## Matching a target transverse speed of sound within a set of crystals that contain vanadium

Which of 13 crystals that contain vanadium has a transverse speed of sound of 3.093 km/s, within 0.100 km/s? Candidates are calculated one after another with LDA, run in GPAW 26.7.0.

Values of volume per atom from earlier calculations are given for each candidate in the table below.

| candidate | volume per atom (Å³) |
|---|---|
| TaVF (Cm) | 12.9 |
| LuYV2O8 (I-4m2) | 12.4 |
| VO2 (fluorite) | 8.4 |
| VGa (P4/mmm) | 13.2 |
| VIr (P4/mmm) | 13.2 |
| LaLuV2O8 (I-4m2) | 13.3 |
| VRu (CsCl type) | 12.8 |
| VC (rock salt) | 8.6 |
| Lu2VPO8 (I-4m2) | 11.7 |
| VRh3 (Cu3Au type) | 13.0 |
| VPd (P4/mmm) | 13.3 |
| VSiGe (I4mm) | 13.1 |
| ZrVC2 (P4/mmm) | 10.6 |

Among crystals that contain vanadium, a larger volume per atom has mostly gone with a lower transverse speed of sound in earlier results. The choice is guided by this. A first calculation, for VC, gives 6.180 km/s. Above target, so the next candidate has a larger volume per atom: LaLuV2O8 at 13.3 Å³, giving 2.841 km/s. Linear estimate: a volume per atom of about 12.9 Å³. Nearest remaining candidate: TaVF, at 12.9 Å³. Result: 2.509 km/s. The result for TaVF moved away from the target, against the rule of thumb. So the volume per atom is not all that counts. The search continues. Since the last value falls short of the target, a candidate with a smaller volume per atom is chosen. Lu2VPO8 (11.7 Å³) gives 3.162 km/s. This crystal meets the target. The search was completed in four runs.